For Sc (hcp), the pressure is to be found at which the volume per atom equals 22.827 Å³ within 0.090 Å³. To this end, a series of calculations is performed in UPET 0.3.1 with PET-OMat-S. Runs were possible at 0, 1.5, 3 and 4.5 GPa only, and the discussion below is confined to these settings.

At 0 GPa, the initial calculation yields a value of 24.671 Å³. At 3 GPa, the calculation gives 23.355 Å³. This setting was selected because the preceding value was too high and because pressure lowers the volume per atom. Drawing a straight line through the two most recent results, the target would be met at approximately 4.2 GPa. The calculation is therefore made at 4.5 GPa, the nearest available setting, and gives 22.813 Å³. This is sufficiently close to the target value of 22.827 Å³, and the search ends here.